## Selecting among crystals that contain sulfur by minimum direct gap

For 8 crystals that contain sulfur, the minimum direct gap is calculated with rVV10 in the unnamed code, candidate by candidate, until one reaches 1.370 eV within 0.080 eV. The table below collects the mean nearest-neighbour distance of all candidates, as obtained in earlier calculations.

```
candidate,structure,mean nearest-neighbour distance (Å)
GeS2,Ibam,2.2679
H4CSN2,P-42_1m,1.1523
Ge2Sn2Se3S,Pm,2.6439
SiS2,Ibam,2.1557
BeSnS2,P-6m2,2.3189
As2S3,C2/m,2.3882
GaS,R-3m,2.3742
As4Te4SeS,P2/m,2.8387
```

The choice of candidate follows a trend from earlier results for crystals that contain sulfur: where the mean nearest-neighbour distance is larger, the minimum direct gap is mostly smaller.

The search starts with As4Te4SeS, which gives 0.356 eV.

With the value too low, BeSnS2 follows, with a smaller mean nearest-neighbour distance of 2.3189 Å. It yields 1.276 eV.

The last two results define a straight line that meets the target at a mean nearest-neighbour distance of about 2.2658 Å. The nearest remaining candidate, GeS2 at 2.2679 Å, yields 1.682 eV.

Result of the search: no match. Over three runs, the computed values together with the search rule have placed the expected mean nearest-neighbour distance between 2.2679 Å and 2.3189 Å, and no untried candidate is in that range. The closest value obtained is 1.276 eV for BeSnS2.